Among 12 crystals of three elements, the question is which has a minimum direct gap of 1.826 eV, within 0.100 eV. To answer it, candidates are calculated in turn with PBE+D3(BJ) in GPAW 26.7.0. The crystal structures were relaxed beforehand with PBEsol, a different method from the one used for the values here.

Each candidate's mean atomic mass is known from the start and appears in the following table.

| candidate | structure | mean atomic mass (u) |
|---|---|---|
| Si3SnO8 | R3m | 28 |
| Mg2AsI | R3m | 63 |
| Si2GeN4 | P2_1/m | 26 |
| Al5As2P3 | Cm | 38 |
| AlGaS3 | Cm | 39 |
| Ga3InP4 | I-42m | 56 |
| Si3Ge3N8 | R3 | 30 |
| Si3Pb3N8 | R3 | 58 |
| Ge2N2O | Cmc2_1 | 38 |
| AlPO4 | P3_121 | 20 |
| ZnGeN2 | Pna2_1 | 42 |
| MgZn3O4 | Amm2 | 36 |

For crystals of three elements, previous results suggest a simple guide: where the mean atomic mass is higher, the minimum direct gap is mostly smaller. The candidates are picked with this in mind.

1. The first candidate is Si3Ge3N8, with a minimum direct gap of 3.194 eV.
2. Since the result lies above the target, we turn to a crystal with a higher mean atomic mass. This is ZnGeN2, at 42 u, and it gives 1.914 eV.

This crystal meets the target of 1.826 eV, and the search stops after two runs.